For Si4GeSnO12 (C2), the biaxial strain in the (001) plane required for a density of 3.16 g/cm³ within 0.01 g/cm³ is located by successive PBE runs in VASP. Calculations are available only at the following settings: -2, -1, 0, +1 and +2 %.

At 0 %, the initial calculation yields 3.21 g/cm³. It is known that stretching a crystal usually lowers its density. As the value so far is too high, the search moves to +1 %, which gives 3.15 g/cm³. This agrees with the target within the tolerance. The search ends after two runs. Interpolation between runs gives exactly 3.16 g/cm³ at about +0.83 %.